Which thickness of a film with (001) faces gives BaSe (rock salt) a minimum direct gap of 3.75 eV, to a tolerance of 0.01 eV? Runs with PBE0@PBE in GPAW 26.7.0 settle the question. The crystal structures had previously been relaxed with r2SCAN. Runs can be performed only at 6.7, 10, 13.3 and 16.7 Å.

The search begins at 16.7 Å, which gives 3.49 eV.

The search began at the end of the range. That first value was too low. So the remaining settings all lie on one side. Next comes 10 Å, which gives 3.57 eV.

Since the last step helped but fell short, the setting is taken further, to 6.7 Å, where the result is 3.75 eV.

The result meets the target within the tolerance, and the search stops here, after three runs.

The runs described above are listed below in the order in which they were carried out.

| thickness (Å) | minimum direct gap (eV) |
|---|---|
| 16.7 | 3.49 |
| 10 | 3.57 |
| 6.7 | 3.75 |